Our target is a Fermi velocity of 2.20 ×10⁵ m/s, with a tolerance of 0.20 ×10⁵ m/s, somewhere among 10 crystals of space group P-6m2. We calculate the candidates one by one with PBE in CP2K.

Earlier calculations have already provided the mean nearest-neighbour distance of these candidates. They are listed here.

| candidate | mean nearest-neighbour distance (Å) |
|---|---|
| TiCrN2 | 1.96 |
| WMoC2 | 2.20 |
| AuPd2Sn | 2.77 |
| Ti2IN | 2.41 |
| SrPbP | 3.08 |
| ZrCrN2 | 2.14 |
| Au2PtIr | 2.80 |
| CuPd2Sn | 2.66 |
| GaIr2Pb | 2.63 |
| HfTaN2 | 2.22 |

In earlier results for crystals of space group P-6m2, the Fermi velocity has mostly been higher where the mean nearest-neighbour distance is larger, so the mean nearest-neighbour distance serves as a guide for picking candidates. The first candidate is WMoC2, and its Fermi velocity comes out as 5.36 ×10⁵ m/s. Since the value is too high, we pick TiCrN2, whose mean nearest-neighbour distance is smaller at 1.96 Å. The calculation gives 2.20 ×10⁵ m/s. This crystal therefore meets the target of 2.20 ×10⁵ m/s, and the search is complete after two runs.